Among 12 crystals that contain cadmium, one is sought whose minimum direct gap lies within 0.2 eV of 0.9 eV. Candidates are calculated one after the other, using r2SCAN+rVV10 in VASP.

The table lists the formation energy of each candidate, taken from earlier calculations.

| candidate | formation energy (eV/atom) |
|---|---|
| CdCl2 (R-3m) | -1.40 |
| CdPbSeS (R3m) | -0.65 |
| ZnCd3Te4 (P-43m) | -0.51 |
| KCdF3 (cubic perovskite) | -2.70 |
| RbCdF3 (cubic perovskite) | -2.74 |
| CdCl2 (P-4m2) | -1.28 |
| CdGeO2 (P4/nmm) | -0.94 |
| MgCdGe2O4 (P4mm) | -1.42 |
| CdPbTeSe (P3m1) | -0.44 |
| CdGePb2O4 (I4mm) | -1.11 |
| CdSnS2 (R3m) | -0.45 |
| CdS (zinc blende) | -0.81 |

Among crystals that contain cadmium, those with a higher formation energy mostly have a smaller minimum direct gap. The search uses this as a guide. The first run is for KCdF3. Its minimum direct gap is 5.6 eV. Above the target. The search turns to CdSnS2, whose formation energy is -0.45 eV/atom, a higher value. Its result is 0.9 eV. The crystal meets the target. No further candidates are needed.